# Pressure required for a target lattice parameter a of Cu2SeBr2 (Pmmm)

Target: a lattice parameter a of 3.688 Å for Cu2SeBr2 (Pmmm), within 0.010 Å, set by pressure. Runs use r2SCAN+D3(BJ) in VASP. Settings other than 0, 1, 2 and 4 GPa are not available.

At 2 GPa, the first result is 3.638 Å. Because pressure usually shortens the lattice parameters, a value that is too low calls for a move to 1 GPa. That setting gives 3.685 Å. This meets the target within the tolerance, and no further runs are needed.